The question addressed is which thickness of a hydrogen-capped film with (11-20) faces brings the minimum direct gap of Si (P6_3/mmc) to 2.2 eV, within 0.1 eV. Answers are obtained from PBE calculations carried out in GPAW 26.7.0 with local orbitals. Structural relaxation was carried out beforehand with a different method, PBEsol. Within this study, a crystal can be evaluated at 3.8, 7.7, 11.5 and 15.3 Å only.

The search begins at 3.8 Å, where the result is 3.5 eV. The initial calculation was made at an extreme setting and produced a value above the target. This leaves only settings on one side, and the search proceeds to 11.5 Å, for which the result is 1.6 eV. The target lies between the results at 3.8 Å and 11.5 Å, so the next run is made at 7.7 Å, between the two. It gives 2.2 eV. This is within the tolerance around the target, and no further runs are needed. The search required three runs in total.

The runs described above are listed below in the order in which they were carried out.

| thickness (Å) | minimum direct gap (eV) |
|---|---|
| 3.8 | 3.5 |
| 11.5 | 1.6 |
| 7.7 | 2.2 |